It is asked at which share of Cd replaced by Mg the band gap of CdO (zinc blende) reaches 2.09 eV, within 0.20 eV. The question is answered by calculations with PBEsol in GPAW. The settings open to calculation are restricted to 0, 25, 50, 75 and 100 %.

A value of 0.98 eV results from the first run, at 50 %. The result lies below the target, and one run does not indicate the direction of change. A second run is therefore made at 75 %, giving 2.02 eV. The deviation from the target of 2.09 eV is within the tolerance, so the search stops here, after two runs in all.